Among 11 point defects in crystals that contain carbon, we look for a substitution energy of 2.562 eV, to within 0.100 eV, running PET-OMAD-S in UPET 0.3.1 for one candidate after another.

From earlier calculations, each candidate has a known change in volume per atom:

| candidate | crystal structure | defect | change in volume (%) |
|---|---|---|---|
| Si3Ge4C | R3m | Ga-doped, cell of 32 atoms | 0.69 |
| Si7SnC8 | F-43m | In-doped, cell of 32 atoms | 2.69 |
| Zr3TiC4 | Pm-3m | B-doped, cell of 32 atoms | 0.76 |
| Ta3CN2 | P-6m2 | Nb-doped, cell of 24 atoms | 0.04 |
| Si2CN4 | Aea2 | Ge-doped, cell of 28 atoms | −0.19 |
| Si4SnC5 | R3m | B-doped, cell of 30 atoms | 1.38 |
| Si3SnC4 | P3m1 | As-doped, −1.5% biaxial strain in the (0001) plane, cell of 32 atoms | 2.04 |
| NbC | rock salt | P-doped, cell of 54 atoms | 1.74 |
| CdNi3C | Pm-3m | Al-doped, cell of 40 atoms | −0.78 |
| WMoSi4C6 | P3m1 | Al-doped, cell of 48 atoms | 0.79 |
| Si5C | C2/m | As-doped, cell of 24 atoms | 0.52 |

For point defects in crystals that contain carbon, a larger change in volume per atom has mostly gone with a higher substitution energy in earlier results. The choice is guided by that.

1. With B-doped Zr3TiC4 as the starting point, the result is 1.514 eV.
2. Below target, so the search moves to a larger change in volume per atom: B-doped Si4SnC5 at 1.38 % gives 1.499 eV.
3. The result for B-doped Si4SnC5 moved away from the target, against the rule of thumb, so change in volume per atom is not all that counts. The search goes on. Since the result falls short of the target, P-doped NbC follows, with a larger change in volume per atom of 1.74 %, and yields 0.801 eV.
4. Against expectation, P-doped NbC lands further from the target. Clearly change in volume per atom alone does not decide, and the search continues. Since the result falls short of the target, In-doped Si7SnC8 follows, with a larger change in volume per atom of 2.69 %, and yields 3.336 eV.
5. From the last two results, a straight line points to a change in volume per atom near 2.40 %. Running As-doped Si3SnC4, at 2.04 %, gives 2.631 eV.

The search ends here, after five runs: this crystal meets the target, 2.562 eV.